For CaCdAsI (Pmm2), we look for the strain along [001] under uniaxial stress that brings the band gap to 1.08 eV, to within 0.01 eV, using PBE calculations in GPAW. The geometries come from an earlier relaxation with PBEsol. For this, the options are 0, +1, +2 and +3 %, with nothing outside that list.

The search opens with a run at 0 %. The result is 1.11 eV. Run one used an extreme setting, and its value was too high. That leaves settings on one side only, and +2 % comes next, giving 1.05 eV.

A linear estimate from the last two runs points to about +1.0 %. The closest setting we can use is +1 %, and it gives 1.08 eV. This is close enough to 1.08 eV, and the search ends.